Using PBE in GPAW, runs at several settings of thickness of a film with (100) faces are made until the surface energy of Al2B3As5 (C2) lies within 0.010 J/m² of 1.264 J/m². Only the following settings are available: 4.1, 8.2, 12.4 and 16.5 Å.

A first calculation at 12.4 Å yields 1.286 J/m².

Too high so far. A second run at 8.2 Å, needed to see the direction, gives 1.260 J/m².

That result is close enough to the target of 1.264 J/m², and the search stops after two runs.